Strain along [001] under uniaxial stress needed for a chosen volume per atom in Cu3Ag7Pd2Sn4 (Pm)

For Cu3Ag7Pd2Sn4 (Pm), we look for the strain along [001] under uniaxial stress that brings the volume per atom to 17.64 Å³, to within 0.01 Å³, using PET-OMat-S calculations in UPET. The available settings are limited to -3.6, -2.4, -1.2 and 0 %.

The first run, at 0 %, gives 17.74 Å³. The current value is too high. It is known that stretching a crystal usually gives it more volume, so -1.2 % is the sensible next setting. It gives 17.68 Å³. The last two runs, joined by a straight line, suggest about -2.0 %. At -2.4 %, the nearest setting on offer, the result is 17.64 Å³. Close enough to 17.64 Å³, so no further runs are needed.